This search goes through 12 crystals that contain lead to find one with a formation energy of -1.857 eV/atom, within 0.080 eV/atom. The formation energy is calculated for one candidate at a time, using LDA in VASP.

We start from the volume per atom of the candidates, which earlier calculations have already provided.

```
candidate            volume per atom (Å³)
GePbS3 (Cm)                        23.878
CaPt3PbO8 (R3m)                    13.468
CsLiPb2Cl6 (P4/mmm)                33.468
SiSnPb2O8 (Immm)                   11.844
Si5Pb (P-1)                        22.256
LaAlPb (I4_1md)                    26.819
Al2SnPbO6 (P4/mmm)                 10.127
MgCd3Pb2O8 (R-3m)                  13.566
TiSnPb2O6 (P4/mmm)                 12.500
SiGePb2O8 (C2/m)                   10.986
ZrTiPb2O6 (Amm2)                   13.087
TaPb2BiO6 (Fm-3m)                  15.038
```

Earlier results for crystals that contain lead show that those with a larger volume per atom mostly have a higher formation energy. We use that to pick the next candidate.

1. Starting with LaAlPb, we get -0.381 eV/atom.
2. Too high, so the next candidate should have a smaller volume per atom. We take MgCd3Pb2O8 (13.566 Å³) and get -1.464 eV/atom.
3. To bring the value down, we choose a crystal with a smaller volume per atom, namely Al2SnPbO6 (10.127 Å³). The result is -2.273 eV/atom.
4. A linear estimate based on the last two results lands at a volume per atom of about 11.895 Å³. The nearest remaining candidate, SiSnPb2O8 (11.844 Å³), gives -1.803 eV/atom.

This is close enough to the target of -1.857 eV/atom, so the search ends with this crystal after four runs.